**Searching among films with (100) faces for a chosen electron affinity**

Which of 11 films with (100) faces has an electron affinity of 5.4 eV, within 0.1 eV? To answer this, the electron affinity of one candidate after another is calculated with PBEsol in SIESTA. For each candidate, the band gap has been computed before. The following table lists these values.

| candidate | crystal structure | film | band gap (eV) |
|---|---|---|---|
| BaSrO4(100) | Pmn2_1 | 7.6 Å | 2.54 |
| AlIn4As5(100) | I-4m2 | 6.4 Å | 0.28 |
| BaZrS3(100) | Pnma | 10.6 Å | 0.87 |
| Mg5Te2S3(100) | I-4m2 | 6.4 Å | 2.00 |
| MgF2(100) | rutile | 9.3 Å | 6.25 |
| ZrO2(100) | P4_2/mnm | 9.8 Å | 3.84 |
| SiGeO4(100) | P-42_1m | 8.6 Å | 2.84 |
| MgZnF4(100) | P-42_1m | 4.7 Å | 5.00 |
| Si3GeC2(100) | Imm2 | 9.6 Å | 0.54 |
| MgFeF4(100) | Cmmm | 6.7 Å | 0.15 |
| InBAsP(100) | Pmn2_1 | 5.5 Å | 0.37 |

Among films with (100) faces, a larger band gap has mostly gone together with a smaller electron affinity in earlier results, and the search uses this as a guide. Starting with AlIn4As5(100), we obtain 4.6 eV. As the result falls short of the target, we turn to a crystal with a smaller band gap, namely MgFeF4(100) (0.15 eV), which yields 5.4 eV. This crystal is therefore the one that was looked for, and the search ends here.